Searching among crystals of space group Imm2 for a target minimum direct gap

The task is to find, among 9 crystals of space group Imm2, a crystal whose minimum direct gap is 1.4 eV to within 0.1 eV. Candidates are computed one by one with PBEsol+D3 in GPAW 26.7.0. Structural relaxation was carried out earlier with PBEsol and not repeated for these calculations. We already have the mean atomic mass for all candidates. These values are listed here.

<table>
<tr><th>candidate</th><th>mean atomic mass (u)</th></tr>
<tr><td>ZnHgPbTe3</td><td>142.66</td></tr>
<tr><td>CaSi6N8</td><td>21.38</td></tr>
<tr><td>Ga3AsP2</td><td>57.67</td></tr>
<tr><td>AlGaInAs3</td><td>72.72</td></tr>
<tr><td>MgZnHgTe3</td><td>112.18</td></tr>
<tr><td>Ga5As3P2</td><td>63.53</td></tr>
<tr><td>Al3Sb2P</td><td>59.24</td></tr>
<tr><td>SrSi6N8</td><td>24.55</td></tr>
<tr><td>BaSi6N8</td><td>27.86</td></tr>
</table>

Earlier results for crystals of space group Imm2 show that those with a higher mean atomic mass mostly have a smaller minimum direct gap. This guides the choice of the next candidate.

The search begins with MgZnHgTe3, which gives 0.7 eV. Since this falls short, we choose a candidate with a lower mean atomic mass, namely AlGaInAs3 (72.72 u). Its result is 0.5 eV. Contrary to the rule of thumb, AlGaInAs3 takes us further from the target. The mean atomic mass is clearly not the only factor, and the search goes on. To bring the value up, we pick Ga3AsP2, whose mean atomic mass of 57.67 u is lower. This yields 1.4 eV. This is the crystal we were looking for, and the search ends here.